Calculations with r2SCAN in GPAW are used to find the biaxial strain in its plane at which the mean nearest-neighbour distance of WS2 (single layer) comes to 2.406 Å, within 0.001 Å. Only the settings -1, -0.5, 0, +0.5 and +1 % are available for the runs.

A first run was made at +1 %, giving 2.417 Å. Because stretching a crystal usually moves its atoms apart, a value that is too high indicates on which side the next setting should lie. The run is therefore made with +0.5 %. It gives 2.413 Å. The linear estimate based on the last two runs is about −0.37 %. Since −0.5 % is the nearest available setting, it was chosen, giving 2.406 Å. The value is accepted, since it falls within the tolerance of the target. The search ends after three runs.